A search of crystals that contain titanium for a given density

Which of 10 crystals that contain titanium has a density of 9.059 g/cm³, within 0.200 g/cm³? The density is calculated for one candidate at a time with r2SCAN in VASP. The table gives the known mean atomic mass of all candidates.

| candidate | mean atomic mass (u) |
|---|---|
| TiPt3 (Cu3Au type) | 158.28 |
| BaTiGaIr (F-43m) | 111.78 |
| ZrTiV2Si4 (Pm) | 44.16 |
| BaCaZrTiO6 (P4mm) | 41.25 |
| TiGe2 (Immm) | 64.38 |
| TiSnS4 (P-4m2) | 49.14 |
| TiAl9Ni2Pt3 (R3) | 66.22 |
| Ti2Mo2CN (Imm2) | 52.28 |
| TiPtSiGe (Pmn2_1) | 85.92 |
| Ti3Al (P6_3/mmc) | 42.65 |

Earlier results for crystals that contain titanium show that those with a higher mean atomic mass mostly have a higher density. This guides the choice of the next candidate. We start with TiSnS4. Its density comes out as 3.736 g/cm³. Since the value is too low, the next crystal should have a higher mean atomic mass. The choice is BaTiGaIr, at 111.78 u, and it yields 9.520 g/cm³. Because the last result exceeds the target, TiPtSiGe is taken next for its lower mean atomic mass of 85.92 u. Its result is 8.957 g/cm³. This crystal is the one that was looked for, so the search ends here.